At which share of Cd replaced by Ca does the density of CdO (rock salt) reach 5.4 g/cm³, within 0.2 g/cm³? We answer this with calculations using PBEsol in GPAW. The runs are limited to 0, 25, 50, 75 and 100 %.

We begin with 25 %. This gives 7.0 g/cm³. The value is too high. To find the direction, we try 50 %. This gives 5.8 g/cm³.

The step went in the right direction. It was not large enough. At 75 % we get 4.6 g/cm³. The settings 50 % and 75 % are neighbours. The target of 5.4 g/cm³ lies between their results. Neither result is within the tolerance. The closer one is 50 %, with 5.8 g/cm³. A straight line between the two results reaches 5.4 g/cm³ at about 58 %.

The following table summarizes each run from the steps above. Rows appear in the order of the calculations.

```
share replaced (%)  density (g/cm³)
25                              7.0
50                              5.8
75                              4.6
```